Runs in VASP with r2SCAN+D3(BJ) are used to find the strain along [1-100] under uniaxial stress at which the volume per atom of PtTeSe (P3m1) comes to 22.387 Å³, to within 0.006 Å³. The choice is restricted to -1, 0, +1 and +2 %.

The search begins at 0 %, which gives 22.425 Å³. The value so far is too high. Since stretching a crystal usually gives it more volume, the next setting is -1 %, on the side this points to. It gives 22.391 Å³. This lies close enough to the target of 22.387 Å³, and the search stops after two runs.